## Finding the biaxial strain in the (0001) plane that gives Bi3Te2Se (P3m1) a target in-plane stress

At what biaxial strain in the (0001) plane does the in-plane stress of Bi3Te2Se (P3m1) come to 0.548 GPa, within 0.050 GPa? To find out, we ran PET-OMat-S+D3(BJ) calculations in UPET at several settings. The settings open to us are -1, -0.5, +0.5 and +1 %, and no runs are possible in between.

Starting from -0.5 %, the result is -0.218 GPa.

Our current value is too low. Physics points the way here: more stretching needs more tensile stress. Following that, we moved to +1 % and obtained 0.522 GPa.

This lies within the tolerance of the target, so the search ends here, after two runs.